This search looks for the pressure at which the lattice parameter a of Ba2ZrTiO6 (Pmm2) equals 4.091 Å, to within 0.004 Å. All runs are done with PBE in the unnamed plane-wave code. The search is limited to the settings 0, 3, 6, 9 and 12 GPa, since runs are possible there and nowhere else.

A first run at 0 GPa gives 4.137 Å.
So far the result is too high. It is known that pressure usually shortens the lattice parameters. This points to 6 GPa as the next setting, which gives 4.090 Å.
That meets the target within the tolerance, so the search finishes with two runs.